Finding the pressure that gives BaSc2TiO6 (R32) a set lattice parameter a

The task was to find the pressure that brought the lattice parameter a of BaSc2TiO6 (R32) to 5.66 Å, within 0.01 Å. Calculations were done with PBE in Quantum ESPRESSO 7.5. The available runs covered 0, 2.5, 5 and 10 GPa and no other settings.

The search began at 10 GPa, with a result of 5.55 Å. Because pressure usually shortens the lattice parameters, and the value so far was too low, we moved to 2.5 GPa. It gave 5.62 Å. A linear estimate from the last two runs put the target near -1.8 GPa, so we ran at 0 GPa, the closest setting available. It gave 5.66 Å. It was within the tolerance, so the search stopped there.